At which pressure does the lattice parameter a of HfRh3 (Cu3Au type) come to 3.833 Å, within 0.004 Å? This is answered with PBEsol in GPAW. Runs are available only at 0, 5, 10, 15 and 20 GPa.

The first run, at 0 GPa, gives 3.903 Å. The next run uses 5 GPa and gives 3.878 Å. This choice follows from the last result, which was too high, and from the fact that pressure usually shortens the lattice parameters. A straight line through the last two points crosses the target at about 14.0 GPa. The run at 15 GPa, the nearest setting, gives 3.834 Å. The result is close enough to the target. The search took three runs.